Which of 13 crystals of space group I4_1/amd has a minimum direct gap of 5.0 eV, within 0.2 eV? The minimum direct gap is calculated with LDA in GPAW for one candidate at a time.

For each candidate, the volume per atom is already available from earlier calculations. Values are listed below.

\begin{tabular}{lr}
\hline
candidate & volume per atom (Å³) \\
\hline
ScPO4 & 10.152 \\
LiInO2 & 10.506 \\
NaBiS2 & 22.136 \\
LiScO2 & 9.685 \\
LiAlO2 & 7.680 \\
SiGe2 & 21.368 \\
LuAsO4 & 12.280 \\
LiGaO2 & 8.617 \\
TiO2 & 11.072 \\
ZrSiO4 & 10.638 \\
SiO2 & 8.544 \\
YPO4 & 11.531 \\
HfO2 & 13.586 \\
\hline
\end{tabular}

Among crystals of space group I4_1/amd, a larger volume per atom mostly goes with a smaller minimum direct gap, according to earlier results. The search uses this.

Starting with LiAlO2, the calculation gives 6.5 eV.

Above target. ZrSiO4, whose volume per atom is larger at 10.638 Å³, gives 5.1 eV.

This is the crystal that was sought. The search ends.